Matching a formation energy specification within crystals of three elements

To find which of 8 crystals of three elements reaches a formation energy of -0.148 eV/atom (within 0.030 eV/atom), candidates were run one by one with AM05+SOC in VASP. Listed below is the mean atomic mass of each candidate, known in advance.

| candidate | structure | mean atomic mass (u) |
|---|---|---|
| MgAuSn | half-Heusler | 113.3 |
| MgCuSn | half-Heusler | 68.9 |
| Al2PtRu | P4/mmm | 87.5 |
| HfPtSi | half-Heusler | 133.9 |
| Al2PtMo | P4/mmm | 86.2 |
| Al2PtW | P4/mmm | 108.2 |
| MgAgSn | half-Heusler | 83.6 |
| MgZnSn | half-Heusler | 69.5 |

Within crystals of three elements, the mean atomic mass and the formation energy have tended to move in opposite directions: those with a higher mean atomic mass mostly have a lower formation energy. This informs the choice.

The first candidate is Al2PtMo, and its formation energy comes out as -0.548 eV/atom.

Next, MgCuSn, picked for its lower mean atomic mass of 68.9 u because the last value was too low. It returns -0.167 eV/atom.

The crystal meets the requirement, so no further candidates are checked. Total: two runs.